## Targeting a given minimum optical phonon frequency within crystals of space group P3m1

The question is which of 13 crystals of space group P3m1 has a minimum optical phonon frequency of 92.68 cm⁻¹, within 3.00 cm⁻¹. The minimum optical phonon frequency is calculated with PET-OMat-S in UPET, one candidate at a time.

The following table collects the bulk modulus of each candidate from earlier calculations.

```
candidate    bulk modulus (GPa)
Mg2Cu4Te3S3                55.2
ZnCoO2                    132.4
CoNi2PtSi2                211.0
InNiAuSn                   85.6
HfSi2C3                   172.4
TiCrMoN3                  253.4
Ga3P2N                     87.5
Al2Co5Cu                  154.2
Fe3Ni2Rh                  179.0
HfAl2W3C2                 188.0
Al3CoNiIr                 178.4
TiNbN2                    208.8
Zn2TeSe                    46.7
```

Within crystals of space group P3m1, those with a higher bulk modulus have mostly shown a higher minimum optical phonon frequency in earlier results, and the selection follows this rule. First, Zn2TeSe is calculated, giving a minimum optical phonon frequency of 43.24 cm⁻¹. This is too low, so a crystal with a higher bulk modulus is next: ZnCoO2, with 132.4 GPa. It gives 89.31 cm⁻¹. Following a straight line through the two latest results, the target lies at a bulk modulus near 138.7 GPa, so Al2Co5Cu (154.2 GPa), the nearest remaining candidate, is tried and gives 64.16 cm⁻¹. The result for Al2Co5Cu moved away from the target, against the rule of thumb, so the bulk modulus is not all that matters. The search continues. Since the result falls short of the target, the next choice is TiNbN2, whose bulk modulus of 208.8 GPa is higher. It yields 124.89 cm⁻¹. A linear estimate from the last two results places the target near a bulk modulus of 179.8 GPa. The closest remaining candidate is Fe3Ni2Rh (179.0 GPa), which yields 130.19 cm⁻¹. Fe3Ni2Rh does not follow the rule of thumb, since its result lies further from the target. Factors besides the bulk modulus play a part, and the search continues. With the result above the target, the search moves to a lower bulk modulus and takes HfSi2C3 (172.4 GPa), which gives 93.91 cm⁻¹. This crystal meets the target of 92.68 cm⁻¹, so the search ends after six runs.